# Finding the biaxial strain in the (100) plane that gives AlNiCu (I4mm) a target strain normal to the plane

Search over biaxial strain in the (100) plane for AlNiCu (I4mm), target strain normal to the plane 3.24 % within 0.40 %, using PBE in SIESTA 5.4.2. Only -2, -1, +1 and +2 % are available as settings.

Run 1, at -2 %, gives 4.13 %. So far the value is too high. It is known that a crystal that is stretched in a plane usually gets thinner across it, so the next run uses +1 % and gives -1.90 %. Target between -2 % and +1 %, so a run at -1 %: 2.06 %. No setting meets the target. The target of 3.24 % lies between the results for -2 % and -1 %, but neither is within tolerance. Closest is -2 %, with 4.13 %. A straight line between the two results reaches the target at about -1.6 %.